# Search among crystals that contain magnesium for a given maximum zone-centre phonon frequency without LO shift

A maximum zone-centre phonon frequency without LO shift of 531 cm⁻¹, with a tolerance of 20 cm⁻¹, is to be found among 12 crystals that contain magnesium. Each candidate is calculated separately with PET-OMAD-S+D3(BJ) in UPET.

The following table lists the previously calculated mean nearest-neighbour distance of each candidate.

```
candidate,structure,mean nearest-neighbour distance (Å)
MgZn5Te3Se3,P3m1,2.49
Mg2ZnCdTe4,P3m1,2.70
Mg2SiSnN4,I-4,1.87
Mg5TeS4,R3m,2.45
Mg2Cd2TeS3,R3m,2.48
Mg2SiSe4,spinel,2.39
MgF2,rutile,1.98
CaMg2Cl6,C2/m,2.50
KMgScN2,P-4m2,2.27
Mg2ZnCdSe4,P3m1,2.50
MgSiN2,R3m,1.78
MgCd5S6,P3m1,2.48
```

For crystals that contain magnesium, earlier results show that a larger mean nearest-neighbour distance mostly goes with a lower maximum zone-centre phonon frequency without LO shift. This was used to guide the choice.

Mg2ZnCdTe4 was calculated first and gives 286 cm⁻¹.

Too low a value is obtained, so the search moves to a smaller mean nearest-neighbour distance. Mg2SiSe4, at 2.39 Å, gives 406 cm⁻¹.

A straight line through the last two results puts the target at a mean nearest-neighbour distance of about 2.07 Å. Of the remaining candidates, MgF2 comes nearest (1.98 Å), and it gives 514 cm⁻¹.

This crystal meets the tolerance and is the one that was looked for.